This memo describes a search among 12 crystals that contain gallium for one with a band gap of 2.2 eV, within 0.1 eV. Candidates are calculated one by one with vdW-DF-cx in Quantum ESPRESSO 7.5. The crystal structures used here had previously been relaxed with r2SCAN.

The table below lists the known mean atomic mass for each candidate.

```
candidate      structure  mean atomic mass (u)
Al2GaAs3            P3m1                  58.1
GaIn2As3            P3m1                  87.4
AlGaRh2          Heusler                  75.6
Sc4AlGaIn2N8        Fmm2                  38.6
Ga2CuAuSe4           I-4                  89.5
GaAuSnS4             I-4                  73.4
LiGaSnS4             I-4                  46.2
NaGaSnS4             I-4                  48.5
Y2GaIn3N6             Cm                  56.3
Al3Ga3SbAs3P2         Cm                  58.2
GaAgO2              R-3m                  52.4
GaRh           CsCl type                  86.3
```

Within crystals that contain gallium, earlier results show a smaller band gap for most of those with a higher mean atomic mass. This serves as a guide in choosing among the candidates. The search begins with GaIn2As3. Its band gap is calculated as 0.0 eV. Since the result falls short of the target, the next candidate should have a lower mean atomic mass. This is LiGaSnS4 (46.2 u), which gives 2.2 eV. This crystal matches the target of 2.2 eV within the tolerance. The search ends after two runs.